Search over 12 crystals that contain vanadium for a transverse speed of sound of 3.60 km/s within 0.10 km/s. Method: PBEsol in the unnamed code, one candidate per run. The table lists the volume per atom of every candidate, as known from earlier calculations.

| candidate | structure | volume per atom (Å³) |
|---|---|---|
| LaVMo2 | P2/m | 19.049 |
| TaVMoP3 | P-6 | 14.169 |
| VIrO4 | Cmmm | 10.118 |
| HfVB2 | P4/mmm | 11.637 |
| Hf2V2CN3 | C2/m | 10.202 |
| Ti2VPt | Heusler | 14.637 |
| V2Ga | I4/mmm | 13.454 |
| VAg3 | P4/mmm | 15.922 |
| TiV3Al2C2 | P3m1 | 12.109 |
| ScVSi4 | F222 | 14.082 |
| Ta3V2N5 | P-6m2 | 9.797 |
| VFeSb | half-Heusler | 15.603 |

Guide: for crystals that contain vanadium, earlier results show a lower transverse speed of sound mostly where the volume per atom is larger. For LaVMo2, tried first, the transverse speed of sound comes out at 1.77 km/s. The result is too low. Ti2VPt, with the smaller volume per atom of 14.637 Å³, follows and gives 2.69 km/s. By a straight line through the last two results, the target lies at a volume per atom of about 10.273 Å³, so Hf2V2CN3 (10.202 Å³) is next: 3.90 km/s. The last two results, joined by a straight line, point to a volume per atom near 11.302 Å³. HfVB2, at 11.637 Å³, comes nearest and gives 3.64 km/s. This is the crystal sought. The search took four runs.